Searching crystals that contain strontium for a target volume per atom

This section looks for a crystal among 14 crystals that contain strontium whose volume per atom is 25.340 Å³, within 0.700 Å³. Candidates are calculated one after another with PET-OMat-S in UPET.

Already available for all candidates is the mean atomic mass, given in this table.

| candidate | mean atomic mass (u) |
|---|---|
| Sr3Ru2S7 (C2/m) | 57 |
| NaSrIn2 (Heusler) | 85 |
| SrHfBi4Sb2 (P-4m2) | 168 |
| SrGaAg2 (R-3m) | 93 |
| SrAlPt (P-6m2) | 103 |
| SrLi4TeC (R3m) | 36 |
| SrLa2TiO6 (R32) | 51 |
| Sr2Zn5Cd5 (P-6m2) | 89 |
| BaSrMgWO6 (F-43m) | 53 |
| Sr2SeS (P4/mmm) | 72 |
| SrNiAgAs2 (I-4m2) | 81 |
| SrMnO3 (I4/mcm) | 38 |
| LiSrH3 (cubic perovskite) | 20 |
| BaSrH4 (P4/mmm) | 38 |

Earlier results for crystals that contain strontium show that those with a higher mean atomic mass mostly have a larger volume per atom. This guides the choice of candidates.

1. Starting with BaSrMgWO6, the calculation gives 13.436 Å³.
2. With the result too low, SrAlPt follows, having a higher mean atomic mass of 103 u. It gives 25.060 Å³.

Here the search is complete. This is the crystal that matches 25.340 Å³.